The question is: what biaxial strain in the (0001) plane brings the mean nearest-neighbour distance of GaAlP2 (R3m) to 2.272 Å, to within 0.002 Å? The calculations use LDA in GPAW 26.7.0. Runs can be done at -4.5, -3, -1.5 and 0 %, and at no other setting.

The first setting tried is −3 %, which gives 2.259 Å.

At this point the result is too low. It is known that stretching a crystal usually moves its atoms apart. Applying this, the next setting is 0 %, and the run gives 2.287 Å.

A linear estimate from the last two runs puts the target near −1.6 %. We use the closest available setting, −1.5 %. It gives 2.273 Å.

This result is within the tolerance, and the search ends after three runs.